On the pressure needed for a given lattice parameter a in ZrHf (WC type)

For ZrHf (WC type), the aim is a lattice parameter a of 3.205 Å, within 0.002 Å, and the pressure needed for it is sought through calculations with r2SCAN in GPAW. Runs could be performed at 0, 1.5, 3 and 4.5 GPa and at no other settings.

The first run, at 0 GPa, gives 3.221 Å. Here the value was too high, and pressure usually shortens the lattice parameters. The next setting chosen on that basis was 1.5 GPa, giving 3.206 Å. That result is within the tolerance, and no further runs were needed.